Selecting from crystals of two elements by effective electron mass

This search goes through 11 crystals of two elements to find one whose effective electron mass is 0.392 mₑ, within 0.010 mₑ. Candidates are run one at a time with PW91 in GPAW 26.7.0. The table below lists the minimum direct gap of every candidate, as known from earlier calculations.

```
candidate,minimum direct gap (eV)
CaSe (rock salt),3.01
AlN (wurtzite),4.07
MgSe (wurtzite),2.57
MgSe (rock salt),2.44
AlN (rock salt),5.39
GaP (zinc blende),1.45
NiP2 (C2/c),0.46
ZnTe (zinc blende),1.09
InP (zinc blende),0.44
SrSe (rock salt),2.84
TiO2 (fluorite),1.81
```

In earlier results for crystals of two elements, the effective electron mass has mostly been larger where the minimum direct gap is larger, so the minimum direct gap serves as a guide for picking candidates. We start with MgSe (rock salt), which gives 0.290 mₑ. That is too low, so the next candidate has a larger minimum direct gap: CaSe, with 3.01 eV. It gives 0.407 mₑ. A straight line through the last two results puts the target at a minimum direct gap of about 2.94 eV. Of the candidates left, SrSe comes nearest (2.84 eV), and it gives 0.401 mₑ. With 0.401 mₑ, SrSe meets the target. In total we needed three runs.